My aim is a crystal among 9 sheets that contain sulfur with an electron affinity of 5.785 eV, give or take 0.060 eV. I run SCAN calculations in GPAW for one candidate after another. Before these calculations, the structures had been relaxed with PBE+D3(BJ).

For each candidate, the band gap from earlier calculations is listed below.

```json
[
  {"candidate": "MoS2", "form": "single layer", "band gap (eV)": 1.86},
  {"candidate": "HfTiS4", "form": "2 layers", "band gap (eV)": 0.58},
  {"candidate": "PtS2", "form": "3 layers", "band gap (eV)": 0.78},
  {"candidate": "WS2", "form": "parallel, S over S", "band gap (eV)": 1.81},
  {"candidate": "ZrS2", "form": "turned 180°, S over S", "band gap (eV)": 1.31},
  {"candidate": "ZrHfS4", "form": "single layer", "band gap (eV)": 1.43},
  {"candidate": "SiS2", "form": "single layer", "band gap (eV)": 3.68},
  {"candidate": "SnS2", "form": "3 layers", "band gap (eV)": 1.60},
  {"candidate": "Cu2WS4", "form": "3 layers", "band gap (eV)": 1.64}
]
```

Earlier results for sheets that contain sulfur indicate that the electron affinity tends to be smaller when the band gap is larger, so I chose candidates with this in mind.

The first candidate is SnS2, with an electron affinity of 5.374 eV. Since the result is too low, I moved to ZrS2, whose band gap is smaller at 1.31 eV. The result is 5.439 eV. The value is too low. So the next pick is PtS2, whose band gap is smaller, at 0.78 eV. It gives 4.838 eV. Against the rule of thumb, PtS2 took the result further from the target. The band gap is clearly not the only factor, and the search goes on. Since the result is too low, I moved to HfTiS4, whose band gap is smaller at 0.58 eV. The result is 5.756 eV. This crystal meets the target of 5.785 eV, and I stopped the search here.